To find which of 11 crystals of space group P-43m came to a longitudinal speed of sound of 8.31 km/s, within 0.20 km/s, candidates were calculated singly in UPET with PET-OMat-S.

Earlier calculations had given the volume per atom for each candidate, listed in the table below.

```json
[
  {"candidate": "Mg3Cu3Sb4", "volume per atom (Å³)": 24.742},
  {"candidate": "Mn4FeRh7Si4", "volume per atom (Å³)": 13.069},
  {"candidate": "Hg4Te3Se", "volume per atom (Å³)": 35.372},
  {"candidate": "Al4AsP3", "volume per atom (Å³)": 21.505},
  {"candidate": "Al3InN4", "volume per atom (Å³)": 11.845},
  {"candidate": "Mg3Cu3Bi4", "volume per atom (Å³)": 27.553},
  {"candidate": "Si7Ge", "volume per atom (Å³)": 20.768},
  {"candidate": "AlIn3P4", "volume per atom (Å³)": 24.860},
  {"candidate": "Ga4Sb3P", "volume per atom (Å³)": 27.573},
  {"candidate": "Ti4Ni3PtSi4", "volume per atom (Å³)": 15.137},
  {"candidate": "Ge3As4", "volume per atom (Å³)": 24.174}
]
```

In earlier results for crystals of space group P-43m, those with a larger volume per atom tended to have a lower longitudinal speed of sound. Candidates were chosen with this in mind. The first candidate was Al4AsP3, whose longitudinal speed of sound came out as 7.22 km/s. The value lay below the target, so Si7Ge, with a smaller volume per atom (20.768 Å³), followed. It gave 7.77 km/s. Since the value fell short of the target, the next candidate was Ti4Ni3PtSi4, with a smaller volume per atom of 15.137 Å³. Its result was 6.65 km/s. Against expectation, Ti4Ni3PtSi4 moved the result away from the target, showing that the volume per atom did not settle the matter. A candidate with a smaller volume per atom was needed because the result was too low. Al3InN4, with 11.845 Å³, gave 8.35 km/s. This crystal matched the target of 8.31 km/s, and the search was ended after four runs.